Using VASP 6.6.1 with PBE, we calculate the density of 14 crystals of space group P4/mmm that contain oxygen, one at a time, looking for a value of 5.96 g/cm³ within 0.30 g/cm³. For every candidate, the mean atomic mass is already known and is given in the following table.

| candidate | mean atomic mass (u) |
|---|---|
| Li2Zr2O3 | 34.9 |
| AlBO2 | 17.4 |
| InGe2O2 | 58.4 |
| MgZnO4 | 25.6 |
| Ga3BiO4 | 60.3 |
| Sr2TeO | 79.7 |
| SrCaSO | 43.9 |
| Pb4O | 169.0 |
| NaTa3O2 | 99.6 |
| La2Zr2O | 95.3 |
| Cd4TeO3 | 78.2 |
| As2CO3 | 35.0 |
| Al3O2 | 22.6 |
| Bi2Te2O3 | 103.0 |

For crystals of space group P4/mmm that contain oxygen, previous calculations suggest that the mean atomic mass and the density tend to rise together. We choose the next candidate on that basis.

For Al3O2, the first candidate, the calculated density is 2.23 g/cm³. To bring the value up, we pick a crystal with a higher mean atomic mass: Sr2TeO, at 79.7 u. This gives 4.46 g/cm³. From a straight line through the two most recent results, we need a mean atomic mass of about 118.1 u. Bi2Te2O3, with 103.0 u, is the closest of the remaining candidates and gives 5.97 g/cm³. That matches the target of 5.96 g/cm³ within the tolerance, and the search is complete after three runs.